## Picking a crystal by its formation energy among crystals of space group I4_1md

Take 12 crystals of space group I4_1md. We're looking for a formation energy of -1.630 eV/atom, to within 0.100 eV/atom. We compute one candidate at a time, with MACE-MPA-0 in MACE.

Earlier calculations gave the mean nearest-neighbour distance for every candidate. The table lists them.

| candidate | mean nearest-neighbour distance (Å) |
|---|---|
| NaLuSeS | 2.7158 |
| HfTiO4 | 1.9829 |
| TaAs | 2.6135 |
| IrRuO4 | 1.9794 |
| NbNO | 1.9631 |
| VMoN | 2.0686 |
| MnMoB2 | 2.0296 |
| TaAlO4 | 1.9238 |
| GePbO4 | 1.9444 |
| TiRuO4 | 1.9474 |
| HfSiO4 | 1.8194 |
| LaTiSi | 2.7863 |

For crystals of space group I4_1md, a larger mean nearest-neighbour distance mostly goes with a higher formation energy. That is what earlier results show. So it guides our choice.

First candidate: LaTiSi. Result: -0.319 eV/atom.

Above target. Next is TaAs, whose mean nearest-neighbour distance is smaller, at 2.6135 Å. We get -0.488 eV/atom.

Too high. So next we want a smaller mean nearest-neighbour distance. That's VMoN, at 2.0686 Å. It gives -0.535 eV/atom.

The value is too high, so we move to a smaller mean nearest-neighbour distance. We take HfSiO4 (1.8194 Å) and get -3.094 eV/atom.

The straight line through the last two results hits the target near 1.9620 Å in mean nearest-neighbour distance. Of the crystals left, NbNO is nearest, with 1.9631 Å. It comes out at -1.683 eV/atom.

That is within the tolerance of the target. So we have found it, after five runs.